Fermi velocity of VNiPt (Imm2) tuned by strain along [100] under uniaxial stress

The question was at which strain along [100] under uniaxial stress the Fermi velocity of VNiPt (Imm2) came to 3.21 ×10⁵ m/s, within 0.03 ×10⁵ m/s. This was answered by PBE calculations in CP2K. Only the settings -2, -1, 0, +1 and +2 % were available for runs.

Run 1 was made at 0 % and gave 3.48 ×10⁵ m/s.

Too high. With only one point the direction was not known, so a second run followed at +2 %, giving 3.22 ×10⁵ m/s. The search ended here, since the result was inside the tolerance. Total: two runs.